Which of the crystals that contain vanadium reaches a target maximum zone-centre phonon frequency without LO shift

Among 15 crystals that contain vanadium, we look for a crystal whose maximum zone-centre phonon frequency without LO shift equals 664 cm⁻¹ within 20 cm⁻¹. Each candidate is calculated in turn with r2SCAN in the unnamed plane-wave code. We collect the mean nearest-neighbour distance of the candidates, taken from earlier calculations, in the following table.

\begin{tabular}{lrr}
\hline
candidate & structure & mean nearest-neighbour distance (Å) \\
\hline
VGa3O7 & R3m & 1.79 \\
VMoC & P3m1 & 2.05 \\
ScVPb2O6 & Amm2 & 1.95 \\
VGa & Cmcm & 2.53 \\
ZrVB2 & P4/mmm & 2.29 \\
VSiC2 & P6\_3mc & 1.91 \\
Ta3VC4 & Cmmm & 2.19 \\
TaVW2 & P4/mmm & 2.73 \\
ScVN2 & R-3m & 2.11 \\
VAl3 & I4/mmm & 2.65 \\
V2MnCoBi2 & R3m & 2.49 \\
ThVB4 & Cmmm & 2.03 \\
LuVO4 & I4\_1/amd & 1.80 \\
VW2N3 & P-6m2 & 2.14 \\
NbVN2 & Pmm2 & 2.13 \\
\hline
\end{tabular}

In earlier results for crystals that contain vanadium, the maximum zone-centre phonon frequency without LO shift is mostly lower where the mean nearest-neighbour distance is larger. This guides which candidate we examine next.

For LuVO4, the first candidate, we obtain a maximum zone-centre phonon frequency without LO shift of 922 cm⁻¹. Since the result is too high, the next candidate has a larger mean nearest-neighbour distance. For ScVN2 (2.11 Å), we obtain 660 cm⁻¹. This crystal meets the requirement, and no further candidates need checking.